To identify which of 11 films with (11-20) faces has an electron affinity of 3.998 eV within 0.060 eV, we calculate the candidates one at a time with RPBE in GPAW. A relaxation with PBEsol provides the crystal structures used here.

Earlier calculations report the band gap of all candidates, and the table below summarises these values.

| candidate | crystal structure | film | band gap (eV) |
|---|---|---|---|
| Al5Ga3In2N10(11-20) | – | 8 Å, In at the surface | 1.4 |
| LiTaO3(11-20) | R3c | 7.7 Å | 3.0 |
| Si2GeSn(11-20) | P3m1 | 8.1 Å, H-capped | 1.4 |
| ScAgS2(11-20) | R3m | 7.4 Å | 1.7 |
| Zn3Te2Se(11-20) | P3m1 | 4.2 Å | 2.8 |
| Al5Ga3B2N10(11-20) | – | 8 Å, B at the surface | 2.3 |
| AlGa2AsP2(11-20) | P3m1 | 3.9 Å | 2.0 |
| GaAlN2(11-20) | P3m1 | 6.3 Å | 2.4 |
| GaBP2(11-20) | P3m1 | 7.0 Å | 1.0 |
| Ga2Te3(11-20) | R-3m | 8.1 Å | 0.8 |
| AlN(11-20) | P6_3/mmc | 13.2 Å | 2.1 |

We rely on earlier results for films with (11-20) faces, in which a larger band gap mostly accompanies a smaller electron affinity, to select among the candidates. We start with Al5Ga3In2N10(11-20), whose electron affinity comes out at 3.629 eV. To bring the value up, we select GaBP2(11-20), whose band gap of 1.0 eV is smaller, and obtain 3.956 eV. This crystal therefore matches the target of 3.998 eV, and the search stops after two runs.